So for SrGaGeH (P3m1), we're looking for the biaxial strain in the (0001) plane where the volume per atom comes out at 19.002 Å³, within 0.050 Å³. The runs are vdW-DF-C09, done in SIESTA 5.4.2. The choices are 0, +1, +2 and +3 %. Those are the only settings we can run.

At 0 %, the result is 18.913 Å³. That's our starting point.

Right now we are too low. Here is the physics: stretching a crystal usually gives it more volume. That points to +1 %. The result is 19.167 Å³.

Between 0 % and +1 % there is nothing else to try. The target 19.002 Å³ lies between them, yet both results miss the tolerance. We report 0 %, with 18.913 Å³, as the closest. A straight line between the two suggests +0.4 %.